Fe3CoB4 (Pm): setting the lattice parameter c with the share of B replaced by P

The question here is at which share of B replaced by P the lattice parameter c of Fe3CoB4 (Pm) reaches 5.3646 Å, within 0.0030 Å. We answer it with PET-OMat-S calculations in UPET. The available settings are limited to 0, 6.25, 12.5 and 25 %.

The first run, at 0 %, gives 5.3281 Å. The first run already used a setting at one end of the range, and its result came out too low. That leaves only the settings on one side, so the next run uses 6.25 %, which gives 5.3563 Å. The change helped but fell short, so we continue in the same direction to 25 %, which yields 5.3854 Å. A straight line through the last two runs reaches the target at about 11.6 %. The nearest setting available is 12.5 %, which gives 5.3642 Å. This lies within the tolerance around the target of 5.3646 Å, and the search stops after four runs.